This section locates, by PBEsol calculations in VASP, the share of Rb replaced by Cs for which the mean nearest-neighbour distance of RbI (rock salt) equals 3.7013 Å within 0.0090 Å. Calculations are available only at 0, 25, 50, 75 and 100 %.

The calculation at 0 %, the starting point, gives 3.6501 Å. At the extreme setting the first result was too low, which leaves settings on one side only. The next run, at 50 %, gave 3.7480 Å. From the last two runs, a linear estimate puts the target at about 26 %. The closest available setting is 25 %, which gives 3.7014 Å. The run at 25 % gives 3.7014 Å, which meets the target of 3.7013 Å. The search took three runs.